### Solution sheet: Grüneisen parameter of crystals of space group P6/mmm

Task: among 12 crystals of space group P6/mmm, find one with a Grüneisen parameter of 2.19, within 0.03. Each candidate is calculated in turn with PBEsol in Quantum ESPRESSO 7.5.

The shear modulus of every candidate is known from earlier calculations. Here they are.

```json
[
  {"candidate": "LaHg2", "shear modulus (GPa)": 30},
  {"candidate": "Mg3TiB8", "shear modulus (GPa)": 151},
  {"candidate": "ScB2", "shear modulus (GPa)": 203},
  {"candidate": "CaZn5", "shear modulus (GPa)": 49},
  {"candidate": "YGa2", "shear modulus (GPa)": 59},
  {"candidate": "YB2", "shear modulus (GPa)": 161},
  {"candidate": "LaRu3B2", "shear modulus (GPa)": 104},
  {"candidate": "MgB2", "shear modulus (GPa)": 124},
  {"candidate": "MgTi3B8", "shear modulus (GPa)": 235},
  {"candidate": "YCu5", "shear modulus (GPa)": 53},
  {"candidate": "SrZn5", "shear modulus (GPa)": 39},
  {"candidate": "YRu3B2", "shear modulus (GPa)": 115}
]
```

We choose by shear modulus. For crystals of space group P6/mmm, a higher shear modulus has mostly gone with a smaller Grüneisen parameter.

1. The calculation for LaRu3B2 comes first. It gives a Grüneisen parameter of 2.11.
2. The result is below the target. We pick a crystal with a lower shear modulus. This is YGa2, at 59 GPa. It gives 1.51.
3. This is further from the target, not closer. So the shear modulus is not the only factor. We go on with the search after YGa2. Since the value is too low, we try LaHg2, which has a lower shear modulus of 30 GPa. Result: 2.19.

This is the crystal we were looking for.